### Data on crystals that contain hafnium: selection by density of states near the Fermi level

Among 13 crystals that contain hafnium, a crystal with a density of states near the Fermi level of 0.239 states/eV per atom, within 0.020 states/eV per atom, is sought. Calculations with PW91 in GPAW 26.7.0 are carried out for one candidate after another. Relaxation of the crystal structures had been carried out with PBEsol in advance. The mean atomic mass of each candidate is already known and is listed below.

| candidate | mean atomic mass (u) |
|---|---|
| HfWCN (P3m1) | 97 |
| Hf2Au (I4/mmm) | 185 |
| HfCu (Cm) | 121 |
| HfTiN2 (P-6m2) | 64 |
| Hf3VAlSi3 (Pm) | 87 |
| Hf3Co3SiGe2 (P-62m) | 98 |
| Zr3Hf (P6_3/mmc) | 113 |
| HfTi2C2N (P-3m1) | 52 |
| HfNbSi4 (Amm2) | 64 |
| SrCaHfTaO6 (I-4) | 58 |
| HfCoNiSi2 (I-4m2) | 70 |
| CaHfNi4Si4 (C2/m) | 57 |
| HfCrCN (P3m1) | 64 |

For crystals that contain hafnium, earlier results indicate that the mean atomic mass and the density of states near the Fermi level mostly rise together. Candidates were therefore chosen on this basis. The calculation for the first candidate, CaHfNi4Si4, yields 0.608 states/eV per atom. Since the value is too high, a candidate with a lower mean atomic mass is chosen. HfTi2C2N (52 u) gives 0.242 states/eV per atom. The target 0.239 states/eV per atom is thereby met, so this crystal was taken as the one looked for.